Goal: among 10 crystals that contain phosphorus, find one with a minimum direct gap of 3.2 eV (tolerance 0.1 eV). Each candidate is calculated separately in CP2K 2026.2 at the rev-vdW-DF2 level. Structures used here were first relaxed at the r2SCAN level.

For each candidate the table gives the mean atomic mass, which is known beforehand.

```
candidate   structure  mean atomic mass (u)
Ga2In2AsP3       Pmm2                 67.12
Ga7As6P           R3m                 69.18
Al2GaAsP2        Imm2                 43.43
NaPF4            R-3m                 21.66
Al3GaAs2P2         Pm                 45.31
Al7As6P           R3m                 47.81
RuPSe          P2_1/c                 70.34
Al7Sb3P4          R3m                 48.43
AlInAsP            Pm                 61.92
GaIn2AsP2        Imm2                 72.71
```

For crystals that contain phosphorus, earlier results link a higher mean atomic mass with a smaller minimum direct gap in most cases. Candidates are picked with this in mind. Run 1 is AlInAsP. Result: 0.9 eV. The result lies below the target. The next candidate therefore has a lower mean atomic mass: NaPF4, at 21.66 u, which gives 3.2 eV. It meets the target of 3.2 eV. This is the crystal sought.